The question here is at which strain along [010] under uniaxial stress the minimum direct gap of Al4AsP3 (Amm2) reaches 1.254 eV, to within 0.008 eV. We answer it with PBEsol calculations in the unnamed code. Only a fixed set of settings is available for the runs, namely -1.2, 0, +1.2 and +2.4 %.

Our first calculation is at 0 %. The result is 1.317 eV. The value is too high so far. Since one result says nothing about the direction, we try a second setting, -1.2 %, and obtain 1.328 eV. Since the result moved further from the target, we switch to the other side and run at +1.2 %, which yields 1.250 eV. This meets the target within the tolerance, and the search stops here. All together, three runs were made. If we interpolate between the runs, the setting for exactly 1.254 eV comes out at about +1.13 %.